The task is to pick from 13 crystals that contain caesium one whose mean nearest-neighbour distance is 2.5723 Å, to within 0.0300 Å. I run PET-OMat-S+D3(BJ) calculations in UPET for one candidate after another. For every candidate the mean atomic mass is known beforehand:

| candidate | structure | mean atomic mass (u) |
|---|---|---|
| CsHgBr3 | P6_3/mmc | 114.6 |
| Cs3Bi7Se12 | Cm | 127.7 |
| Cs2YAgCl6 | Fm-3m | 67.5 |
| CsClO4 | F-43m | 38.7 |
| Cs2SnI4BrCl | I4mm | 111.9 |
| CsInTe3 | P2_1/c | 126.1 |
| CsTlP2S6 | Imm2 | 59.2 |
| Cs5Sr2BiSb2 | I4mm | 129.2 |
| Cs2Cd3SeN2 | P6/mmm | 88.8 |
| Cs2Cd3P2Se | P6/mmm | 93.0 |
| Cs2InAgBr6 | Fm-3m | 96.8 |
| CsInCl4 | P4_2/nmc | 64.9 |
| Cs2SnPbBr6 | P4/m | 107.1 |

Earlier results for crystals that contain caesium show that those with a higher mean atomic mass mostly have a larger mean nearest-neighbour distance. I use this to choose the next candidate.

I begin with Cs2Cd3SeN2 and get a mean nearest-neighbour distance of 2.6174 Å. Too high. I move to a lower mean atomic mass and choose Cs2YAgCl6 (67.5 u), which gives 2.8633 Å. With Cs2YAgCl6 I went further from the target, contrary to the rule of thumb. The mean atomic mass alone does not decide the matter, and I go on. To bring the value down I need a lower mean atomic mass, so I calculate CsClO4 (38.7 u) and find 1.7791 Å. Linear estimate: a mean atomic mass of about 59.8 u. Among the remaining crystals CsTlP2S6 is closest, with 59.2 u, and I find 2.3013 Å. A linear estimate from the last two results gives a mean atomic mass of about 69.8 u. The closest remaining candidate is CsInCl4 (64.9 u), which yields 2.5812 Å. This crystal meets the requirement, and the search ends.